We searched for the share of Te replaced by Se that gave Ga2TeS (single layer) a band gap of 1.43 eV, within 0.06 eV. The calculations used PBEsol in GPAW 26.7.0. We could run the calculations at 0, 33.3, 66.7 and 100 % and at no other settings.

The first run was at 100 %. It gave 2.14 eV. The first run sat at the edge of the available settings, and its value came out too high. That left one side to search. 66.7 % came next and gave 1.87 eV. Fitting a straight line to the last two points gave about 12 %. At 0 %, the nearest available setting, the value was 0.93 eV. A linear estimate put the target at about 35 %. The next run used 33.3 %, the nearest setting. Result: 1.40 eV. The result was close enough to the target of 1.43 eV. The search ended after four runs.